**Dependence of the lattice parameter a of CoRuSi4 (R-3m) on the pressure**

At what pressure does the lattice parameter a of CoRuSi4 (R-3m) come to 3.7231 Å, within 0.0020 Å? To find out, calculations were run with PBEsol in VASP. Calculations are available only at the settings 0, 2.5, 5 and 7.5 GPa.

Starting at 0 GPa, the calculation produces 3.7390 Å. The value so far is too high. Since pressure usually shortens the lattice parameters, the next run used 5 GPa, which gave 3.7054 Å. A straight line through the last two runs reaches the target at about 2.4 GPa. The nearest available setting is 2.5 GPa, which gives 3.7224 Å. This meets the target of 3.7231 Å within the tolerance, and the search concludes after three runs.